Question for this entry: which of the 15 crystals of three elements reaches a minimum direct gap of 1.98 eV (within 0.10 eV)? Each candidate gets its own HSE06@PBE calculation in GPAW. I used structures relaxed beforehand with rev-vdW-DF2.

The table below gives the mean atomic mass of each candidate, which I already had.

| candidate | mean atomic mass (u) |
|---|---|
| WBr2O2 (Pmma) | 75.1 |
| BaSnO2 (Pma2) | 72.0 |
| Pb3SO6 (Cmcm) | 75.0 |
| SnPbBr4 (P2/m) | 107.6 |
| AlBN2 (P3m1) | 16.5 |
| WMoO6 (Pm) | 47.0 |
| W4Te5Se3 (Pm) | 134.2 |
| HfCdCl6 (R-3m) | 63.0 |
| B2PN (Pmm2) | 16.7 |
| CaGeCl4 (P4/nmm) | 42.4 |
| CdPb5S6 (Cmm2) | 111.7 |
| SiSn2S4 (P2_1/c) | 56.2 |
| SnPSe3 (C2/m) | 77.3 |
| GeSnSe2 (Cmc2_1) | 87.3 |
| Ge2PBr (Pmn2_1) | 64.0 |

Among crystals of three elements, a higher mean atomic mass has mostly gone with a smaller minimum direct gap in earlier results, so I let that guide the choice.

For BaSnO2, the first candidate, the result is 2.61 eV.

The result is above the target, so I picked GeSnSe2, with a higher mean atomic mass of 87.3 u. Result: 0.38 eV.

The last two results point, along a straight line, to a mean atomic mass near 76.3 u. I ran SnPSe3, whose mean atomic mass is 77.3 u, and got 1.10 eV.

Too low. I moved to Pb3SO6, whose mean atomic mass is lower (75.0 u), and got 3.87 eV.

Above target. Next candidate: WBr2O2, mean atomic mass 75.1 u, which is higher. It gives 1.95 eV.

Close enough to 1.98 eV. This is the one.